Matching a target mean nearest-neighbour distance among crystals of two elements

Calculations with r2SCAN+D3(BJ)-ATM in the unnamed code were made for one candidate after another, to find among 12 crystals of two elements one with a mean nearest-neighbour distance of 2.0268 Å within 0.0300 Å. The mean atomic mass was already known for every candidate, as listed below.

| candidate | structure | mean atomic mass (u) |
|---|---|---|
| AgPd | R-3m | 107.1 |
| MoP | WC type | 63.5 |
| TiS2 | I4_1/amd | 37.3 |
| AuSn | NiAs type | 157.8 |
| SnO2 | fluorite | 50.2 |
| CeO2 | fluorite | 57.4 |
| InAu | NiAs type | 155.9 |
| TiSe2 | I4_1/amd | 68.6 |
| BeTe | zinc blende | 68.3 |
| TiO2 | I4_1/amd | 26.6 |
| TiO2 | rutile | 26.6 |
| AlN | rock salt | 20.5 |

Earlier results for crystals of two elements had shown that those with a higher mean atomic mass mostly had a larger mean nearest-neighbour distance. This guided the choice of candidates.

MoP was calculated first and gave 2.4459 Å. Since the value was above the target, the search moved to a lower mean atomic mass with AlN, at 20.5 u, which gave 2.0138 Å. This was the crystal that had been looked for, and the search ended.